Among 8 crystals of two elements, one with a density of 6.786 g/cm³ within 0.200 g/cm³ is the goal. We compute the density candidate by candidate with PBEsol in Quantum ESPRESSO.

The following table gives the known mean atomic mass of all candidates.

\begin{tabular}{lr}
\hline
candidate & mean atomic mass (u) \\
\hline
GaP (R-3m) & 50 \\
Na3Sb (Fm-3m) & 48 \\
Sn6O (P-31c) & 104 \\
Os7Re (P-6m2) & 190 \\
Al2Cu (P2/m) & 39 \\
Al2Cu (antifluorite) & 39 \\
CdTe (rock salt) & 120 \\
RbI (rock salt) & 106 \\
\hline
\end{tabular}

The search draws on a trend among crystals of two elements: in earlier results, those with a higher mean atomic mass mostly show a higher density.

First in line is Os7Re, with a calculated density of 22.592 g/cm³.

Too high, so we pick a crystal with a lower mean atomic mass. The choice is GaP, at 50 u, which gives 4.139 g/cm³.

The value lies below the target, and Sn6O, with a higher mean atomic mass of 104 u, comes next. The calculation yields 7.501 g/cm³.

This search ends without success. Judging by the guiding rule and the results to date, the wanted crystal should show a mean atomic mass from 50 u to 104 u. The candidates not yet tried all lie outside that interval. The closest value comes from Sn6O: 7.501 g/cm³.